Goal: find which of 11 crystals that contain boron has a volume per atom of 17.7 Å³, within 0.6 Å³. Candidates are calculated one at a time with PBEsol in VASP. For guidance, the table gives the mean atomic mass of every candidate, already known.

```
candidate  structure  mean atomic mass (u)
YNi2GeB2      I4/mmm                  50.1
TaMo2B6         R-3m                  48.6
MnCrB7C           Pm                  19.5
LaSnB12       P4/mmm                  27.7
B3SbP2        Cmc2_1                  36.0
Al2BP3         I-4m2                  26.3
ScTaBO         P-6m2                  63.2
Al2InBSb4       P3m1                  83.3
B7P2N5         I-4m2                  14.8
AlBAs2        Pmn2_1                  46.9
In2BSb3        P-3m1                 101.0
```

Among crystals that contain boron, a higher mean atomic mass has mostly gone with a larger volume per atom in earlier results, and the choice follows this.

The first candidate is In2BSb3, with a volume per atom of 23.3 Å³. Too high. We move to a lower mean atomic mass and take Al2InBSb4 (83.3 u), which gives 27.6 Å³. The result for Al2InBSb4 moved away from the target, against the rule of thumb, so mean atomic mass is not all that counts. The search continues. Since the value is too high, we pick AlBAs2, whose mean atomic mass is lower at 46.9 u. The result is 17.9 Å³. This is the crystal that was looked for, and the search ends.